This section describes a search for the biaxial strain in the (11-20) plane that brings the density of PbSnS2 (R-3m) to 6.19 g/cm³, within a tolerance of 0.01 g/cm³. All runs used PET-OMat-S in UPET 0.3.1. Only the settings 0, +0.5, +1 and +1.5 % are accessible in these calculations.

Starting at 0 %, we obtain 6.23 g/cm³. At this point the value is too high. It is known that stretching a crystal usually lowers its density. Following this, we chose +1 %, which gives 6.15 g/cm³. The linear estimate based on the last two runs is about +0.50 %. At +0.5 %, the nearest setting available, the result is 6.19 g/cm³. This value is close enough to the target of 6.19 g/cm³, and no further runs are needed.

To make the procedure easier to follow, the runs described above are listed here in the order they were made.

```
strain (%)	density (g/cm³)
0	6.23
1	6.15
0.5	6.19
```